### Finding the biaxial strain in its plane that gives GeS (single layer) the wanted mean nearest-neighbour distance

Which biaxial strain in its plane gives GeS (single layer) a mean nearest-neighbour distance of 2.410 Å, within 0.001 Å? Calculations with PBE+D3(BJ) in VASP 6.6.1 settle this. We can run the calculations only at -0.75, 0, +0.75 and +1.5 %.

We begin with 0 %, which gives 2.413 Å.

Since the value is too high and one point gives no direction, we add a run at −0.75 %, which yields 2.418 Å.

The linear estimate from the last two runs points to about +0.45 %, so we run the nearest setting, +0.75 %, and get 2.409 Å.

That is close enough to the target of 2.410 Å, and the search ends.

The table below lists every run described above, in the order we made them.

\begin{tabular}{lr}
\hline
strain (\%) & mean nearest-neighbour distance (Å) \\
\hline
0 & 2.413 \\
-0.75 & 2.418 \\
0.75 & 2.409 \\
\hline
\end{tabular}